This part of the data set records a search for the pressure that brings the volume per atom of MgS (rock salt) to 16.413 Å³, to within 0.080 Å³, using calculations with r2SCAN+D3(BJ)-ATM in the unnamed code. Because runs are possible only at 0, 2.5, 5 and 10 GPa, any setting outside this list lies beyond what the data set can address.

At 2.5 GPa, the starting point, the calculation yields 16.864 Å³. The value so far was too high, and since pressure lowers the volume per atom, the search moved to 5 GPa, which gave 16.436 Å³. With this the search was complete, since the result is within the tolerance.